The search concerns 8 films with (010) faces that contain phosphorus, of which one with an electron affinity of 4.60 eV (within 0.04 eV) is wanted. Each electron affinity is calculated separately with PBEsol in GPAW 26.7.0. The band gap of each candidate is known from earlier calculations and is listed below.

| candidate | crystal structure | film | band gap (eV) |
|---|---|---|---|
| Ge2PNO(010) | Cc | 9.3 Å | 1.24 |
| Al6Sb3AsP2(010) | Cm | 12.4 Å | 0.56 |
| Al2In3SbP4(010) | Cm | 6.2 Å | 0.51 |
| Al4As3P(010) | Cm | 7.9 Å | 1.64 |
| Al2AsP(010) | Pmc2_1 | 13.6 Å | 1.27 |
| AlGa5P6(010) | Cm | 5.8 Å | 0.34 |
| Si2P2S(010) | Cmc2_1 | 12.5 Å | 1.21 |
| RuP2(010) | Pnnm | 11.7 Å | 0.41 |

Earlier results for films with (010) faces that contain phosphorus indicate that a larger band gap mostly comes with a smaller electron affinity, and the candidates are chosen with this in mind.

The search starts with AlGa5P6(010), giving 5.16 eV.

The value lies above the target. The next candidate, Si2P2S(010), has a larger band gap (1.21 eV) and yields 4.38 eV.

Too low a value is obtained, so the search moves to a smaller band gap. For Al2In3SbP4(010), with 0.51 eV, the result is 4.78 eV.

Too high a value is obtained, so the search moves to a larger band gap. For Al6Sb3AsP2(010), with 0.56 eV, the result is 4.38 eV.

From the results so far and the rule that guided the search, the wanted crystal is expected to have a band gap between 0.51 eV and 0.56 eV. No untried candidate falls in this range, so the search is ended here. The closest result was obtained for Al2In3SbP4(010), with 4.78 eV.